# A search through crystals of space group I-42m that contain oxygen for a given density

Calculations with MACE-MPA-0 in MACE, one candidate at a time, are used to find which of 11 crystals of space group I-42m that contain oxygen has a density of 5.8 g/cm³, allowing 0.2 g/cm³. The table below lists the mean atomic mass of each candidate, which is already known.

```
candidate   mean atomic mass (u)
ZnBe3O4                       20
MnAu4O4                      101
Ba6SiSnO10                    63
VAu3O4                        88
Cu2GeO4                       38
ZrHf2TiO8                     52
Be3HgO4                       36
LaLuAl2O6                     46
SrCaRu2O6                     43
SrCaHf2O6                     58
ZrHfNb2O8                     49
```

Earlier results for crystals of space group I-42m that contain oxygen offer a useful guide: among them, a higher mean atomic mass mostly goes with a higher density. That pattern shapes the choice of which candidate to try.

The first candidate is ZnBe3O4, and its density comes out at 4.0 g/cm³.

Since the value is below the target, the search moves to a crystal with a higher mean atomic mass, namely SrCaRu2O6 (43 u), which gives 5.8 g/cm³.

That is within the tolerance, so this crystal is the one the search was looking for, found after two runs.